For Sb (R-3m), the task is to tune the biaxial strain in the (0001) plane until the density is 6.513 g/cm³, within 0.007 g/cm³. Each setting is calculated with WC in SIESTA 5.4.2. The setup allows runs at 0, +0.75, +1.5 and +2.25 % only, and nothing in between.

The first run, at 0 %, gives 6.647 g/cm³. Our current value was too high. Physics helps here: stretching a crystal usually lowers its density. That fixes the side of the next setting, +1.5 %, and the run there gave 6.559 g/cm³. The last two runs define a straight line that crosses the target at about +2.28 %. At +2.25 %, the closest setting we can use, the result is 6.515 g/cm³. The value is within the tolerance, and we stopped the search at this point, after three runs in total.